We sought, among 8 crystals that contain bismuth, a crystal with an elastic constant C12 of 12.3 GPa, within 3.0 GPa. The elastic constant C12 was calculated for one candidate at a time with MACE-MPA-0 in MACE 0.3.16. The mean nearest-neighbour distance of each candidate, as known from earlier calculations, is listed in the table below.

```
candidate            mean nearest-neighbour distance (Å)
RhBiSO2 (P4mm)                                    2.1753
Li2BiSbO6 (R3)                                    2.0526
CsLiBi2O6 (R3)                                    2.2055
SmYAu2Bi4 (P4mm)                                  3.1632
Li2BiPO6 (R3)                                     1.8491
Na6BiAs (P4/mmm)                                  3.1776
GaFeBi2O6 (R3)                                    2.0454
LaCu2BiSe2O2 (P4mm)                               2.4394
```

Earlier results for crystals that contain bismuth show that those with a larger mean nearest-neighbour distance mostly have a lower elastic constant C12, and this trend was used to guide the choice of candidates.

Starting with Na6BiAs, the calculated elastic constant C12 is 1.7 GPa. The value lies below the target. The next candidate, LaCu2BiSe2O2, has a smaller mean nearest-neighbour distance of 2.4394 Å and yields 45.1 GPa. The last two results, connected by a straight line, point to a mean nearest-neighbour distance of around 2.9973 Å. Of those remaining, SmYAu2Bi4 lies nearest at 3.1632 Å and yields 35.3 GPa. After three runs, the search was stopped without a match. On the basis of the results obtained and the rule used to guide the search, the crystal sought should have a mean nearest-neighbour distance between 3.1632 Å and 3.1776 Å, but none of the untried candidates falls within this range. The closest value found was that of Na6BiAs, at 1.7 GPa.